To determine which of 11 crystals that contain indium has a Young's modulus of 124.9 GPa (tolerance 8.0 GPa), successive MACE-MPA-0 calculations were performed in MACE, one candidate at a time. Prior calculations have established the formation energy of all the candidates, and we summarise them as follows.

```
candidate            formation energy (eV/atom)
Sc3GaIn2N6 (C2/m)                        −0.841
Al2GaIn4As7 (R3m)                        −0.297
Y2Sc2GaInN6 (C2)                         −1.114
Al2GaIn3Sb6 (P-4m2)                      −0.136
AlInS3 (R32)                             −0.734
In6P5N (P31m)                            −0.146
AlGa2In3Sb6 (P31m)                       −0.133
AlInO3 (R-3)                             −2.394
Y6ScInN8 (P2/m)                          −1.495
Li2In2SiGe3O12 (P1)                      −2.063
Zr4GaIn (P-6m2)                          −0.334
```

The selection relied on a trend seen in earlier results for crystals that contain indium, in which a higher formation energy usually accompanies a lower Young's modulus. For the first candidate, Al2GaIn3Sb6, the calculation gave 53.4 GPa. The result lies below the target. The next candidate, Sc3GaIn2N6, has a lower formation energy (−0.841 eV/atom) and gave 274.6 GPa. A linear estimate based on the two latest results puts the target near a formation energy of −0.364 eV/atom. The nearest remaining candidate is Zr4GaIn, with −0.334 eV/atom, which yielded 123.0 GPa. As the value lies within the tolerance, this is the crystal sought, found after three runs.